Which of 14 crystals that contain platinum has a Debye temperature of 417 K, within a tolerance of 7 K? To answer this, the Debye temperature is computed for each candidate in turn with PET-OMat-S in UPET 0.3.1. The volumes per atom of the candidates are known from previous calculations and are given below.

```
candidate           volume per atom (Å³)
NiPdPtRu3 (Pmm2)                  13.867
CoCu5AgPt (Pmm2)                  12.995
PtRuSiGe (Pm)                     15.137
NiPdPt2Si4 (Pm)                   14.480
MnPtS2 (C2/m)                     18.101
Al4CdPt (R-3m)                    19.254
Al5Co4Pt (P4/mmm)                 12.228
Fe4Co2NiPt (Amm2)                 12.086
Li4Pt (Im-3m)                     19.622
Fe2Ni3Pd2Pt (Pmm2)                12.944
NiPtRu2 (C2/m)                    13.560
Al3CuPt (P3m1)                    15.744
YGa2Pt2 (I4/mmm)                  18.419
Al2Co5Pt (R-3m)                   12.110
```

Earlier results for crystals that contain platinum show that those with a larger volume per atom mostly have a lower Debye temperature, and this tendency guides the choice of candidates.

1. The search begins with Al5Co4Pt, for which the calculation gives 494 K.
2. This result is too high, so a crystal with a larger volume per atom is taken next: PtRuSiGe, whose volume per atom is 15.137 Å³. It gives 358 K.
3. A straight line through the last two results places the target at a volume per atom of about 13.875 Å³. Among the remaining candidates, NiPdPtRu3 comes nearest, with 13.867 Å³, and gives 417 K.

The result matches the target of 417 K, so this crystal is the one sought, found after three runs.